The question is which of 10 crystals of space group R3m has a maximum zone-centre phonon frequency without LO shift of 206 cm⁻¹, within 20 cm⁻¹. The maximum zone-centre phonon frequency without LO shift is calculated with PBE+D3 in CP2K 2026.2, one candidate at a time. Previous calculations provide the bulk modulus for all candidates, as follows:

```
candidate   bulk modulus (GPa)
Al2AsP                   76.80
Cd5Hg2TeS6               53.44
ZnGeN2                  144.84
AuSbSeS                  45.63
SiGeSn2                  49.05
BiSbTe2Se                25.57
Ga3In2As4P               60.23
Al2SbAs                  58.97
ZnSiN2                  168.62
InAlSb2                  45.62
```

In earlier results for crystals of space group R3m, the maximum zone-centre phonon frequency without LO shift was mostly higher where the bulk modulus was higher. I took this as the guide for the search. For ZnGeN2, the first candidate, the result is 732 cm⁻¹. Above the target. AuSbSeS has a lower bulk modulus, 45.63 GPa, and gives 379 cm⁻¹. The value is too high, so a lower bulk modulus is needed. BiSbTe2Se, at 25.57 GPa, gives 173 cm⁻¹. A linear estimate through the last two results puts the bulk modulus at about 28.78 GPa. The nearest remaining crystal, InAlSb2 at 45.62 GPa, gives 308 cm⁻¹. The search is finished without a match. Going by the results so far and the rule that guided the search, the bulk modulus of the wanted crystal should lie between 25.57 GPa and 45.62 GPa, and none of the untried candidates lies in that range. The closest result was that of BiSbTe2Se, at 173 cm⁻¹. This took four runs in total.